The aim is to find the pressure at which the mean nearest-neighbour distance of Pb (fcc) comes to 3.411 Å, within 0.004 Å, using PBEsol calculations in VASP. The accessible settings are limited to 0, 1, 2 and 4 GPa, and no intermediate values can be run.

At 0 GPa, the first run gives 3.490 Å. Physically, pressure usually brings the atoms closer together. The value so far being too high, the next run uses 1 GPa and produces 3.466 Å.

The last two runs, joined by a straight line, put the target near 3.3 GPa. 4 GPa is the closest available setting and gives 3.409 Å. This is within the tolerance of the target, and the search ends.